**Selecting one of the crystals that contain niobium by its formation energy**

Our task is to find, among 12 crystals that contain niobium, a crystal whose formation energy equals -0.495 eV/atom within 0.100 eV/atom. Calculations with PBEsol in VASP are carried out for one candidate at a time. Each candidate's mean atomic mass is known already, and the table below lists it.

| candidate | structure | mean atomic mass (u) |
|---|---|---|
| NbAl6W | C2/m | 54.8 |
| ScNbF8 | Amm2 | 29.0 |
| NbMoO5 | Amm2 | 38.4 |
| Nb3AlRu2 | P4/mmm | 84.6 |
| NbWMo2 | Pm | 117.2 |
| Ta2NbC3 | Cmmm | 81.8 |
| NaNb2AgO6 | R3 | 41.3 |
| Nb2CO | R-3m | 53.5 |
| K2Li8TaNbO10 | P1 | 25.8 |
| Sr3Nb2O8 | R-3m | 44.4 |
| Nb6CoRh | Pm-3 | 89.9 |
| NbMo | Imm2 | 94.4 |

For crystals that contain niobium, earlier results indicate that the formation energy is mostly higher where the mean atomic mass is higher. The choice of candidate is guided accordingly.

1. The first calculation, for Nb6CoRh, yields a formation energy of -0.170 eV/atom.
2. Too high a value calls for a lower mean atomic mass. The next candidate is Ta2NbC3, at 81.8 u, and it yields -0.667 eV/atom.
3. Assuming a straight-line relation between the last two results, we arrive at a mean atomic mass of about 84.6 u. Taking Nb3AlRu2, at 84.6 u the nearest remaining, we find -0.202 eV/atom.

With these results in hand, the search ends without a match. Taken together with the rule that guided the search, the evidence places the wanted crystal's mean atomic mass between 81.8 u and 84.6 u, yet none of the untried candidates falls in that interval. The closest value found was that of Ta2NbC3, at -0.667 eV/atom.